### Biaxial strain in the (001) plane required for a given minimum direct gap of GaP (zinc blende)

The question is which biaxial strain in the (001) plane gives GaP (zinc blende) a minimum direct gap of 2.87 eV, allowing 0.01 eV. It is settled by HSE06@PBE calculations in GPAW. Structural relaxation preceded these calculations and was done with PBEsol. Of all possible settings, only -3, -2, -1 and 0 % are covered by calculations.

A first calculation at 0 % returns 2.80 eV. Too low a value at the very first setting, which lies at one end of the range, leaves settings on one side only. Of these, -2 % is tried next and gives 2.93 eV. On a straight line through the previous two results the target falls at about -1.1 %. Running at -1 %, the nearest setting, gives 2.87 eV. The run at -1 % gives 2.87 eV, which meets the target. In total three runs were needed.